Search for a target volume per atom in a set of crystals of space group P-4m2 that contain oxygen

The aim is to find, among 9 crystals of space group P-4m2 that contain oxygen, a crystal whose volume per atom is 16.4 Å³ to within 0.6 Å³. Candidates are calculated one after another using AM05 in SIESTA. The table below gives the known mean atomic mass for every candidate.

| candidate | mean atomic mass (u) |
|---|---|
| HfGeO4 | 53 |
| HfSiO4 | 45 |
| Zn2SeO | 56 |
| YTaO4 | 56 |
| LaTaO4 | 64 |
| Rb3K3Cu2O2 | 53 |
| HfTiO4 | 48 |
| ScTaO4 | 48 |
| SiGePb2O8 | 54 |

Among crystals of space group P-4m2 that contain oxygen, a higher mean atomic mass has in earlier results mostly gone together with a larger volume per atom. The search makes use of this tendency.

The first result, for HfSiO4, is 9.9 Å³.

The result is too low, so a crystal with a higher mean atomic mass is taken next: HfTiO4, with a mean atomic mass of 48 u. It gives 10.4 Å³.

Being too low, the last result points to a higher mean atomic mass. HfGeO4, with 53 u, is calculated next and gives 10.5 Å³.

Since the value falls short of the target, the next candidate has a higher mean atomic mass. This is Zn2SeO (56 u), which yields 16.4 Å³.

Since the value is sufficiently close to the target of 16.4 Å³, this is the crystal that was being looked for. The search required four runs.